## Finding the right share of Cl replaced by Br for a chosen band gap in NaCl (rock salt)

Calculations with PBE, run in GPAW, are used here to find the share of Cl replaced by Br that brings the band gap of NaCl (rock salt) to 4.203 eV within 0.040 eV. Not every setting is open to calculation. Runs can be carried out at 0, 25, 50, 75 and 100 % only.

The first run, at 25 %, gives 4.744 eV. That is too high, and one run does not show which way to go, so a second run is made at 0 %. It gives 5.038 eV. The last two points, joined by a straight line, suggest about 71 %. Taking the nearest setting, 75 %, the result is 4.274 eV. Heading the right way but not yet there, the next calculation goes on to 100 %. It returns 4.077 eV. The two neighbouring settings 75 % and 100 % straddle the target of 4.203 eV, but neither result is close enough to count. The smaller miss belongs to 75 %, with 4.274 eV. Joining the two results with a straight line puts the target at about 84 %.